Using VASP with PBE, the formation energy was computed candidate by candidate to find which of 12 crystals of space group P3m1 that contain carbon comes to 0.68 eV/atom within 0.06 eV/atom. The volume per atom of each candidate, known from earlier calculations, is listed in the following table.

```
candidate,volume per atom (Å³)
Zr3Si5C8,12.67
Si3Ge4C,19.40
Si7GeC8,10.70
TiTaC,13.52
TaWPC,16.17
TiNb3Si2C6,12.84
TaSnPbC,22.24
Ti5TaC4,12.55
TiNbC,13.59
VSiSnC,17.95
V2WCN2,9.38
TiVC,11.93
```

Earlier results for crystals of space group P3m1 that contain carbon show that those with a larger volume per atom mostly have a higher formation energy. This trend guided the choice of candidates. Calculation starts with TiNb3Si2C6, which gives -0.04 eV/atom. Below target. Next is VSiSnC, chosen for its larger volume per atom (17.95 Å³), with the result 0.71 eV/atom. Because this result lies within the tolerance, this crystal is the one sought, identified after two runs.